A band gap of 4.23 eV, to within 0.10 eV, is the aim of a search among 10 crystals that contain titanium. Candidates are calculated one at a time with LDA in GPAW. All calculations were performed on structures relaxed with r2SCAN.

The table below gives the mean atomic mass, which is known beforehand for each candidate.

```
candidate    structure  mean atomic mass (u)
ZrHf2TiO8        P-42m                  52.0
Zr2TiO6         I4/mmm                  36.3
TiTa4WC6          C2/m                  85.6
TiSi2GeO8           Pm                  25.4
Ti3Ta3Al2C4      P-3m1                  65.7
HfTi3Ge4          Pmmm                  76.6
TiTaCu6           Pmm2                  76.3
TiSiO4          I4_1md                  23.3
TiO2              C2/m                  26.6
TiSi2O6             C2                  22.2
```

It is known from earlier results for crystals that contain titanium that the band gap is mostly smaller when the mean atomic mass is higher. The search is directed accordingly. The search starts with Ti3Ta3Al2C4, giving 0.00 eV. As the value is too low, TiSi2O6 is calculated next, its mean atomic mass being lower at 22.2 u. The result is 4.25 eV. With this result, the search is concluded. This crystal meets the target.